Which biaxial strain in the (0001) plane puts the minimum direct gap of MoS2 (P6_3/mmc) at 1.54 eV, within 0.01 eV? Calculations with LDA in FLEUR settle it. Geometries come from an earlier relaxation with PBE+D3(BJ). Runs are only available at 0, +0.75, +1.5 and +2.25 %.

I started at 0 % and got 1.70 eV. The value from the first run, at the edge of the available settings, is too high. That leaves one direction only, and +0.75 % gives 1.61 eV. The last two runs, joined by a straight line, put the target near +1.33 %. The closest available, +1.5 %, gives 1.54 eV. That is within the tolerance, so the search stops here.